Candidates are 11 crystals of space group Amm2. Want maximum zone-centre phonon frequency without LO shift at 617 cm⁻¹, within 40 cm⁻¹. GFN1-xTB in tblite, one at a time. Mean nearest-neighbour distance of the candidates, from earlier calculations:

| candidate | mean nearest-neighbour distance (Å) |
|---|---|
| Si3PbC4 | 1.9562 |
| AlGa3SbAs3 | 2.4975 |
| Ga4SbAsP2 | 2.4761 |
| RhRu11 | 2.6755 |
| B7SbN8 | 1.4844 |
| AlGa3SbP3 | 2.4222 |
| B4AsP2N | 1.8090 |
| ZrSi3C4 | 1.9569 |
| In4As3P | 2.6037 |
| GaB5As2N4 | 1.5880 |
| Ge5C3 | 2.0292 |

We pick using a trend seen before in crystals of space group Amm2. Those with a larger mean nearest-neighbour distance mostly have a lower maximum zone-centre phonon frequency without LO shift. The trend is not assumed beyond crystals of space group Amm2.

Run 1 is ZrSi3C4. Its maximum zone-centre phonon frequency without LO shift comes out at 745 cm⁻¹.

Too high. Next comes Ge5C3, whose mean nearest-neighbour distance is larger at 2.0292 Å. Its result is 629 cm⁻¹.

This is the crystal we were looking for. The search ends.